The question is which of 11 crystals of space group P-3m1 has a density of 4.5 g/cm³, within 0.2 g/cm³. The density is calculated with PBE in VASP 6.6.1, one candidate at a time.

The mean atomic masses of all candidates are known in advance. They are shown below.

```
candidate  mean atomic mass (u)
PdPt2S6                   76.55
Sc2GaBiO2                 66.77
Mg4Se                     35.24
NaLi3S2                   17.99
Zr2SeS2                   65.11
Be3B2                      9.73
Nb3Si2                    66.98
Mg                        24.30
B3N2                      12.09
CsGaCl2                   68.38
Sc7W                      62.32
```

The choice of candidate relies on earlier results for crystals of space group P-3m1. In those results, the density is mostly higher where the mean atomic mass is higher.

Candidate one is Mg4Se. Its calculated density is 2.4 g/cm³. The last result is too low. A higher mean atomic mass should help, so Nb3Si2 (66.98 u) is calculated. It gives 6.2 g/cm³. The value exceeds the target. The search moves to a lower mean atomic mass. Zr2SeS2 has 65.11 u and gives 5.1 g/cm³. This is too high. So a crystal with a lower mean atomic mass is next: Sc7W, with 62.32 u. It gives 4.4 g/cm³. The result is within the tolerance of the target. This crystal is the answer, found after four runs.